### Searching crystals with the wurtzite structure for the desired volume per atom

Which of 11 crystals with the wurtzite structure has a volume per atom of 25.61 Å³, within 0.80 Å³? The candidates were calculated one at a time with r2SCAN in the unnamed code to answer this.

The mean atomic mass, already known for each candidate, is listed in the following table.

| candidate | mean atomic mass (u) |
|---|---|
| MgS | 28 |
| CdS | 72 |
| CdO | 64 |
| GaP | 50 |
| CdSe | 96 |
| InBi | 162 |
| AlN | 20 |
| InN | 64 |
| InSb | 118 |
| ZnS | 49 |
| ZnSe | 72 |

Since earlier results for crystals with the wurtzite structure mostly pair a higher mean atomic mass with a larger volume per atom, candidates were chosen with this in mind. For InSb, the first candidate, the calculated volume per atom is 35.23 Å³. The value is too high, which points to a crystal with a lower mean atomic mass, and CdS, whose mean atomic mass is 72 u, yields 25.40 Å³. The value is close enough to 25.61 Å³ to identify this crystal as the one sought, after two runs.